The aim is to find the biaxial strain in the (001) plane at which NaSb (P4/mmm) has a maximum zone-centre phonon frequency without LO shift of 186.1 cm⁻¹, within 0.6 cm⁻¹. Method: PBEsol in VASP 6.6.1. Calculations can be done at -1, 0, +1 and +2 % and at no other setting.

The search starts at 0 %, with a result of 182.5 cm⁻¹. Too low. One point gives no direction, so the next run is at +2 %, with 174.7 cm⁻¹. The last two results, joined by a straight line, hit the target at about -0.9 %. A run at -1 %, the nearest setting, gives 186.0 cm⁻¹. This is within the tolerance of the target, so the search ends.